This brief looks for the share of Sn replaced by Mg at which SnSe (rock salt) has a density of 6.01 g/cm³, to within 0.10 g/cm³. The calculations use WC and are run with SIESTA 5.4.2. For reference, the available settings are 0, 25, 50, 75 and 100 %, and no others.

We begin at 75 %, which gives 4.64 g/cm³. The value is below the target, and a single run cannot tell the direction, so we try 50 % next. The result is 5.13 g/cm³. A straight line through the last two runs reaches the target at about 5 %. The nearest available setting is 0 %, which gives 6.06 g/cm³. That is close enough to the target of 6.01 g/cm³, and the search stops here.